We ask at which biaxial strain in the (11-20) plane the volume per atom of AgPd (P3m1) reaches 16.895 Å³, within 0.040 Å³, and answer with PBE calculations in VASP. Runs are available at -2.4, -1.2, 0, +1.2 and +2.4 % and at no other setting.

Our first run uses 0 % and returns 16.443 Å³. The value so far is too low. Since stretching a crystal usually gives it more volume, the search moves to +1.2 %, which gives 16.661 Å³. Drawing a straight line through the last two results places the target near +2.5 %. We take +2.4 %, the nearest setting we can use, and obtain 16.910 Å³. This falls inside the tolerance, and no further run is needed.